Given 14 crystals that contain barium, we look for one whose maximum zone-centre phonon frequency without LO shift equals 745.97 cm⁻¹ within 30.00 cm⁻¹, calculating candidates one by one with PBEsol in the unnamed plane-wave code. From earlier calculations, the candidates have the following bulk modulus:

| candidate | structure | bulk modulus (GPa) |
|---|---|---|
| BaSr2Ti3O9 | P-3m1 | 184 |
| Ba3BPO3 | P6_3/mmc | 49 |
| Ba3ZrSn2O9 | P4/mmm | 155 |
| BaAl2AuGe | I4mm | 71 |
| BaIn2 | P4/nmm | 28 |
| BaSn2PbO6 | P4/mmm | 157 |
| Ba2Fe2Se2Cl2O | I4/mmm | 61 |
| Ba2TaGaO6 | Fm-3m | 169 |
| Ba2TaRuO6 | Fm-3m | 188 |
| Ba2SiGeN4 | I-4 | 125 |
| BaCd2As2 | P-3m1 | 52 |
| BaGa2 | P4/nmm | 30 |
| BaSrTi2O6 | Fm-3m | 183 |
| BaNaZr2O6 | P4/mmm | 151 |

For crystals that contain barium, earlier results indicate that the maximum zone-centre phonon frequency without LO shift is mostly higher where the bulk modulus is higher. The choice of candidates follows this trend.

Start with BaGa2. The result is 172.57 cm⁻¹. The result is below target, so a higher bulk modulus is called for. BaNaZr2O6 has 151 GPa and comes out at 745.28 cm⁻¹. The condition is satisfied, and the search is complete after two runs.